The question is which of 12 films that contain sulfur has an electron affinity of 4.21 eV, within 0.07 eV. I calculated the electron affinity one candidate at a time with PBEsol in Quantum ESPRESSO. Here is the band gap for each candidate, taken from earlier calculations:

| candidate | crystal structure | film | band gap (eV) |
|---|---|---|---|
| Ge4SnTe2S3(11-20) | R3m | 6.0 Å | 0.5 |
| CaPbS2(11-20) | R-3m | 8.1 Å | 1.9 |
| Ge4TeSeS2(010) | Cm | 4.0 Å | 1.0 |
| Be3HgSe2S2(11-20) | R3m | 7.3 Å | 1.7 |
| CdPbS2(100) | Pmn2_1 | 5.8 Å | 0.8 |
| GeSnSeS(11-20) | R3m | 6.0 Å | 0.4 |
| Ag2GeS3(010) | Cmc2_1 | 3.5 Å | 1.5 |
| BaS2(010) | C2/c | 9.4 Å | 1.8 |
| Bi2SO2(101) | I4/mmm | 7.3 Å | 2.0 |
| InS(001) | Pnnm | 5.9 Å | 0.8 |
| BiS2(001) | C2/m | 13.2 Å | 1.0 |
| SrS(110) | – | 8 Å, Sr at the surface | 2.3 |

Among films that contain sulfur, a larger band gap has mostly gone with a smaller electron affinity in earlier results. I relied on that when picking candidates.

First I calculated SrS(110) and got 1.93 eV.

That is too low. The next candidate has a smaller band gap. It is Ge4SnTe2S3(11-20), at 0.5 eV, and it gives 4.22 eV.

This crystal is the one I was searching for.